Among films that contain zinc, one crystal with the wanted ionisation energy

Among 14 films that contain zinc, a crystal is sought whose ionisation energy is 5.736 eV, within 0.080 eV. Each candidate is calculated in turn with PBEsol, using VASP 6.6.1. From earlier calculations, the candidates have the following values of mean nearest-neighbour distance.

\begin{tabular}{lrrr}
\hline
candidate & crystal structure & film & mean nearest-neighbour distance (Å) \\
\hline
Mg3ZnS4(11-20) & P-6m2 & 8.4 Å & 2.38 \\
Mg2Zn3S5(11-20) & R3m & 5.8 Å & 2.30 \\
LaZnAgAs2(11-20) & P3m1 & 4.3 Å & 2.60 \\
ZnBi(010) & Pbca & 7.9 Å & 2.70 \\
MgZn3O4(11-20) & R3m & 8.1 Å & 1.92 \\
HgZnTe2(11-20) & R3m & 4.4 Å & 2.61 \\
Mg2ZnO3(010) & Immm & 6.3 Å & 2.10 \\
Na3Li2Zn5Sb5(100) & – & 11 Å, Li at the surface & 2.78 \\
NaZnP(100) & P4/nmm & 12.0 Å & 2.59 \\
Zn2TeSe(100) & Pmn2\_1 & 8.3 Å & 2.45 \\
Mg2ZnCdO4(110) & P4mm & 4.4 Å & 2.10 \\
Zn3CdO4(010) & Cm & 8.3 Å & 1.95 \\
ZnCdHgS3(11-20) & P3m1 & 4.0 Å & 2.35 \\
ZnHg4Te5(11-20) & R3m & 4.5 Å & 2.69 \\
\hline
\end{tabular}

For films that contain zinc, previous results indicate that the ionisation energy is mostly lower where the mean nearest-neighbour distance is larger. Candidates are chosen accordingly. Starting with Mg2ZnCdO4(110), the result is 5.040 eV. Since the result is too low, MgZn3O4(11-20) is chosen next for its smaller mean nearest-neighbour distance of 1.92 Å. The result is 5.751 eV. This crystal fulfils the requirement. No further candidates are examined.